To find the pressure for which the density of Sb2Te3 (R-3m) is 7.37 g/cm³ (within 0.09 g/cm³), I ran a series of PBE+D3(BJ) calculations in VASP 6.6.1. Only 0, 2, 4 and 8 GPa can be used as settings.

At 0 GPa, the first calculation yields 6.61 g/cm³. I found the value to be too low. As pressure raises the density, the next setting to try was 4 GPa, and it gave 7.13 g/cm³.

The change was in the right direction but too small. Going further, to 8 GPa, gives 7.57 g/cm³. No available setting meets the tolerance. The target of 7.37 g/cm³ lies between the results for 4 GPa and 8 GPa, which are neighbouring settings, but neither is close enough. The closer of the two is 8 GPa, with 7.57 g/cm³. A straight line between the two results reaches the target at about 6.2 GPa.